Lattice thermal conductivity at 300 K of SiC (wurtzite) as a function of pressure

We seek the pressure at which SiC (wurtzite) has a lattice thermal conductivity at 300 K of 613 W/(m K), to within 6 W/(m K). The lattice thermal conductivity at 300 K is calculated with PET-MAD-S 1.6+D3(BJ) using UPET. Consider only 0, 1.5, 3 and 6 GPa, since runs at any other setting are not possible here.

The first run, at 0 GPa, gives 498 W/(m K).

At the outermost setting the value is too low. The remaining candidates all lie on one side, and the next is 3 GPa. This run gives 553 W/(m K).

A linear estimate based on the last two runs gives about 6.3 GPa. At 6 GPa, the nearest available setting, the result is 611 W/(m K).

The result is within the tolerance of the target value, so no further run is needed. The search took three runs.